Task: among 11 films that contain oxygen, find one with a band gap of 3.89 eV (tolerance 0.10 eV). Method: HSE06, in the unnamed code, one candidate per run.

Values of mean nearest-neighbour distance from earlier calculations are as follows.

| candidate | crystal structure | film | mean nearest-neighbour distance (Å) |
|---|---|---|---|
| SrTa2O6(10-11) | P-31m | 10.4 Å | 1.97 |
| LaBiO4(001) | C2/c | 8.3 Å | 2.11 |
| ZnMoO4(110) | P2/c | 10.8 Å | 1.81 |
| Ca2Ge3O8(110) | C2/m | 10.3 Å | 1.87 |
| TiO2(110) | Pbcn | 7.0 Å | 1.81 |
| ScVO4(101) | I4_1/a | 4.4 Å | 1.74 |
| Li2O(311) | antifluorite | 18.0 Å | 1.90 |
| Zn2GaNO2(100) | Cmc2_1 | 14.4 Å | 1.91 |
| La2MgMnO6(11-20) | R-3 | 5.5 Å | 1.95 |
| LaZnPO(101) | P4/nmm | 10.9 Å | 2.35 |
| Ba2Cu2O3(100) | C2/m | 6.5 Å | 1.97 |

Trend for films that contain oxygen from earlier results: larger mean nearest-neighbour distance, mostly smaller band gap. The candidates are chosen accordingly. Starting with TiO2(110), the band gap comes out as 4.56 eV. Too high, so a crystal with a larger mean nearest-neighbour distance is next: Li2O(311), with mean nearest-neighbour distance 1.90 Å. It gives 3.96 eV. The result matches the target 3.89 eV, so this is the crystal looked for. The search stops after two runs.